## Finding a crystal with a set bulk modulus among crystals of space group I4/mmm that contain oxygen

Search over 10 crystals of space group I4/mmm that contain oxygen for a bulk modulus of 76.6 GPa, to within 7.0 GPa. Calculations: MACE-MPA-0 in MACE, one crystal at a time. Earlier calculations already give the formation energy of every candidate. Listed below.

```
candidate      formation energy (eV/atom)
Ba3Sn2O7                           -2.415
YAgPt2O4                           -1.218
HfTa2O6                            -2.905
Na5In3O4                           -1.028
Ba4TiNbSn2O12                      -2.726
Ag2HgO2                            -0.185
Sr3Rh2O7                           -1.929
Li2PbSb2O7                         -1.659
Zr3Hf2O10                          -3.534
Ba4Zr2SnPbO12                      -2.731
```

For crystals of space group I4/mmm that contain oxygen, a higher formation energy has mostly gone with a lower bulk modulus in earlier results. This guides the choice here.

Began with YAgPt2O4 and got 170.8 GPa. Going to a higher formation energy because the value is too high: Ag2HgO2, formation energy -0.185 eV/atom, result 72.8 GPa. This is the crystal sought (target 76.6 GPa). Search stopped after two runs.